## Crystals of four elements screened for mean nearest-neighbour distance

Goal: find, among 17 crystals of four elements, a crystal whose mean nearest-neighbour distance is within 0.04 Å of 2.31 Å. The mean nearest-neighbour distance of each candidate is calculated separately with MACE-MPA-0 in MACE.

The mean atomic mass of each candidate is known in advance:

| candidate | structure | mean atomic mass (u) |
|---|---|---|
| LiLaZn4Ge4 | P4mm | 69.79 |
| RbYTiO4 | I4mm | 40.89 |
| BaSrNi2S6 | P-6m2 | 53.47 |
| MgCoPCl | I-4m2 | 37.42 |
| SnPb4Te2Se3 | R3m | 143.96 |
| Co2Ru4WMo | P-6m2 | 100.24 |
| Sr2ZrHfO6 | P2_1/c | 54.09 |
| ZnInCdPt | P4mm | 121.92 |
| HfTi2CN2 | I4/mmm | 52.37 |
| Ga2CdSnO6 | P-6m2 | 46.66 |
| Cs2InAuBr6 | I4/mmm | 105.70 |
| Al2GaInO6 | P-3m1 | 33.45 |
| Sc2AlInN4 | P3m1 | 35.97 |
| HfTi2Si3O12 | P1 | 30.58 |
| Li2Nb2Te3O3 | R3 | 63.05 |
| CoNiSiGe | Pmmm | 54.59 |
| HfTa2NbC4 | R3m | 85.17 |

Earlier results for crystals of four elements show that those with a higher mean atomic mass mostly have a larger mean nearest-neighbour distance. This guides the choice of candidates.

We start with LiLaZn4Ge4: 2.64 Å.

Too high. Next is RbYTiO4, whose mean atomic mass is lower at 40.89 u. Result: 2.17 Å.

A straight line through the last two results puts the target at a mean atomic mass of about 49.50 u. Of the remaining crystals, Ga2CdSnO6 comes nearest (46.66 u) and gives 2.04 Å.

The result for Ga2CdSnO6 moved away from the target, against the rule of thumb, so the mean atomic mass is not all that counts. The search continues. Since the value is below the target, the next candidate has a higher mean atomic mass: Li2Nb2Te3O3 at 63.05 u, giving 2.29 Å.

This crystal fits the requirement within the tolerance, which completes the search after four runs.